The goal is to find, among 15 crystals of space group Pmm2, a crystal with a mean nearest-neighbour distance of 1.5512 Å. A deviation of 0.0300 Å is accepted. The mean nearest-neighbour distance of each candidate is computed separately with PBEsol in Quantum ESPRESSO.

Below, the candidates are listed with their known mean atomic mass.

| candidate | mean atomic mass (u) |
|---|---|
| Sr2HfTiO6 | 49.8 |
| Al7GaN8 | 23.2 |
| Fe2CoPt2Ir3 | 142.2 |
| BC2N | 12.2 |
| Cu3Au3Sn2 | 127.4 |
| BaTiTe2H2 | 73.7 |
| TaNb3P4 | 72.9 |
| TaNbP2 | 84.0 |
| Al3InAsP3 | 45.5 |
| MgHgTeSe | 107.9 |
| HfSiC2 | 57.6 |
| ZrTi2VSi2Ge2 | 54.9 |
| AlInAsN | 57.7 |
| HfTi2Pb3O9 | 69.3 |
| Zr2HfGeO8 | 46.8 |

Among crystals of space group Pmm2, a higher mean atomic mass mostly goes with a larger mean nearest-neighbour distance. The search uses this rule to choose the next candidate. We start with Al3InAsP3. The calculation gives 2.4069 Å. The value is above the target. The next candidate needs a lower mean atomic mass. BC2N has 12.2 u and gives 1.5434 Å. This crystal meets the requirement. The search ends after two runs.